### On the biaxial strain in the (001) plane required for a given strain normal to the plane in AlB2N3 (I-4m2)

Using VASP and PBEsol, a series of runs was performed on AlB2N3 (I-4m2) to locate the biaxial strain in the (001) plane at which its strain normal to the plane equals 0.95 % within 0.09 %. The available settings are limited to -1.6, -0.8, +0.8 and +1.6 %.

The value obtained at +0.8 %, the starting point, is -0.46 %. So far the value is too low. It is known that a crystal that is stretched in a plane usually gets thinner across it. The search therefore continues with -0.8 %, and the result is 0.46 %. Fitting a straight line to the two most recent points suggests about -1.65 %. The closest setting that can be used is -1.6 %, where the result is 0.90 %. This result is close enough to the target, within the stated tolerance, and the search ends at this point.